To find the strain along [1-100] under uniaxial stress that brings the band gap of WMoTeSe3 (P3m1) to 0.478 eV within 0.009 eV, runs with revTPSS in VASP are made at several settings. Structural relaxation preceded these calculations and was done with rev-vdW-DF2. Runs could be performed at -4.5, -3, -1.5 and 0 % and at no other settings.

At 0 %, the first run yields 0.298 eV. With the first run placed at the extreme end of the range and its result too low, the search could only move in one direction. -3 % was therefore tried next, giving 0.480 eV. That result is within the tolerance, and no further runs were needed.